Finding the share of In replaced by Al that gives InAs (zinc blende) a prescribed bulk modulus

The bulk modulus of InAs (zinc blende) is to be brought to 67.88 GPa, with a tolerance of 0.80 GPa, by varying the share of In replaced by Al. All values are obtained from PBEsol calculations in Quantum ESPRESSO. Only a limited set of settings is available for the calculations, namely 0, 25, 50, 75 and 100 %.

A first run is made at 50 %, and a value of 64.16 GPa is obtained. A value below the target is obtained, and a second point is needed to see the trend. At 100 %, the result is 72.42 GPa. From a linear estimate based on the last two results, the target should be reached near 73 %. The run is therefore made at 75 %, the closest setting available, and 68.15 GPa is obtained. The target of 67.88 GPa is thus met within the tolerance, and the search is complete after three runs.